Exercise: setting the basal-plane lattice thermal conductivity at 300 K of MgZnO2 (P-6m2) by changing the pressure

Using PBEsol in VASP, we search for the pressure at which the basal-plane lattice thermal conductivity at 300 K of MgZnO2 (P-6m2) equals 23.71 W/(m K) within 0.20 W/(m K). Keep in mind that runs exist for 0, 1.5, 3 and 4.5 GPa only.

We start at 0 GPa and get 22.69 W/(m K). With 3 GPa, the next run gives 25.25 W/(m K). This is the only direction left, because the first run used the last setting at one end of the range and its value was too low.

Drawing a straight line through the last two results, we expect the target at about 1.2 GPa. We run at the closest available setting, 1.5 GPa, and get 23.85 W/(m K). That is close enough to the target of 23.71 W/(m K), and we stop after three runs.